# Adjusting the biaxial strain in the (111) plane to reach a set Fermi velocity in NbRh3 (Cu3Au type)

At which biaxial strain in the (111) plane does the Fermi velocity of NbRh3 (Cu3Au type) come to 7.032 ×10⁵ m/s, within 0.010 ×10⁵ m/s? This was determined from HSE06 calculations performed in the unnamed code. Runs are available at -3, -2, -1 and 0 % and at no other settings.

The search started at 0 %, where the value obtained was 6.914 ×10⁵ m/s. An extreme setting was used for the first run, and its value fell short of the target. The remaining candidates therefore all lay to one side of it. Moving to −2 % gave 7.129 ×10⁵ m/s.

A linear estimate based on the last two runs places the target near −1.1 %. We therefore calculated at −1 %, the closest available setting, and obtained 7.027 ×10⁵ m/s. The result is within the tolerance, and no further runs were needed. In total the search took three runs.

For reference, the runs described above are summarised below in chronological order.

```
strain (%),mean Fermi velocity (×10⁵ m/s)
0,6.914
-2,7.129
-1,7.027
```